Using MACE-MPA-0 in MACE, we calculate the density of one candidate at a time, looking among 11 crystals that contain sulfur for one that gives 6.156 g/cm³ within 0.090 g/cm³.

We already have the mean atomic mass for all the candidates, as listed here.

```
candidate,mean atomic mass (u)
YTlSeS (R3m),101.08
ZnS2 (Pa-3),43.17
CdHgSeS (P3m1),106.01
Mg6Si2SO (C2/m),25.01
NbCrS4 (Cmmm),45.52
Y2GaInS6 (P-6m2),55.47
Zn5CdS6 (R3m),52.64
Zn2SeS (R3m),60.45
Cu2HgSnSe3S (Cm),89.42
In2Se2S (P-6m2),83.93
Ga2CdS4 (I-4),54.30
```

Earlier results for crystals that contain sulfur show that those with a higher mean atomic mass mostly have a higher density. We can use this to guide our choice.

We start with Y2GaInS6. The calculation gives 3.825 g/cm³.

We are below the target, so we go to CdHgSeS, whose mean atomic mass of 106.01 u is higher. This gives 6.147 g/cm³.

The search ends with CdHgSeS, at 6.147 g/cm³. That meets the target, and it needed two runs.